At what strain along [0001] under uniaxial stress does the mean nearest-neighbour distance of TiSi2C3 (P3m1) come to 1.900 Å, to within 0.001 Å? I looked for it with TM, run in VASP 6.6.1. Any run would have to use one of -3, -2, -1 and 0 %.

At -3 %, the first result is 1.885 Å.

Right now the value is too low. Since stretching a crystal usually moves its atoms apart, I moved to -1 %. The value there is 1.900 Å.

That is within the tolerance, so the search stops here.